The target is an ionisation energy of 5.487 eV, within 0.060 eV, and the candidates are 12 single layers. Calculations with MS2 in GPAW are run for one of them at a time. The crystal structures were relaxed beforehand with rev-vdW-DF2. The table below gives the band gap of the candidates, as found in earlier calculations.

```
candidate  band gap (eV)
GeSnTe2              0.7
Ge2SeS               1.4
MoTe2                1.1
GeSnO2               1.8
BP                   1.2
GeSnS2               1.0
BN                   4.9
Ge2TeSe              0.6
Pb2TeSe              0.9
GeSnSe2              0.8
Sn2TeSe              0.4
WSe2                 1.7
```

Earlier results for single layers show that those with a larger band gap mostly have a higher ionisation energy, and this guides the choice.

The search begins with Ge2TeSe, whose ionisation energy turns out to be 4.345 eV. We are below the target, so we move to a larger band gap and take GeSnO2 (1.8 eV). The result is 5.837 eV. A straight line through the last two results puts the target at a band gap of about 1.5 eV. Of the remaining candidates, Ge2SeS comes nearest (1.4 eV), and it gives 4.751 eV. Treating the last two results as lying on a straight line, we expect the target near a band gap of 1.7 eV. We take WSe2, whose band gap of 1.7 eV is closest, and get 5.222 eV. The search closes here without finding the crystal. From what we have computed, and from the rule that steered us, its band gap ought to lie between 1.7 eV and 1.8 eV. There is, however, no remaining candidate in that range. Of everything tried, WSe2 came closest, with 5.222 eV.